Zn2TeSe (P-4m2): vary biaxial strain in the (100) plane until the mean nearest-neighbour distance is 2.525 Å (tolerance 0.001 Å). Calculated with Stillinger-Weber using LAMMPS 22 Jul 2025. Runs are available only at -0.5, 0, +0.5 and +1 %.

Run 1, at 0 %: 2.521 Å. +0.5 % was chosen next because stretching a crystal usually moves its atoms apart and the value so far is too low. It gives 2.525 Å. The result is close enough to 2.525 Å. Search ends.